For In4Ag3AuI4N4 (C2), we look for the strain along [010] under uniaxial stress giving a density of 6.316 g/cm³, accepting results within 0.008 g/cm³. The calculations use PBE in VASP. The permitted settings are fixed at -1.2, 0, +1.2 and +2.4 %, and no other values can be requested.

Starting at 0 % gives a value of 6.370 g/cm³. Because stretching a crystal usually lowers its density and the current value is too high, the workflow selects +2.4 % as the next setting. It returns 6.293 g/cm³. A straight line through the last two runs reaches the target at about +1.7 %. The nearest available setting is +1.2 %, which gives 6.332 g/cm³. The workflow reports no suitable setting. The target, 6.316 g/cm³, falls between the results of the adjacent settings +1.2 % and +2.4 %, and neither is within the tolerance. +1.2 % is the closer, giving 6.332 g/cm³. A linear estimate puts the crossing at about +1.7 %.